## Finding the thickness of a hydrogen-capped film with (110) faces that gives C (diamond) a chosen electron affinity

This section describes how I searched for the thickness of a hydrogen-capped film with (110) faces at which the electron affinity of C (diamond) equals 1.162 eV within 0.007 eV, with calculations at the LDA level in GPAW 26.7.0. The crystal structures had been relaxed with r2SCAN before these calculations. Only 3.8, 8.8, 13.8 and 18.9 Å can be used as settings.

The first run, at 3.8 Å, gives 1.267 eV. First run: an extreme setting, and the value is too high. There is nothing further out in that direction, so the search moves the other way. 8.8 Å gives 1.158 eV. This falls within the tolerance, which ends the search after two runs.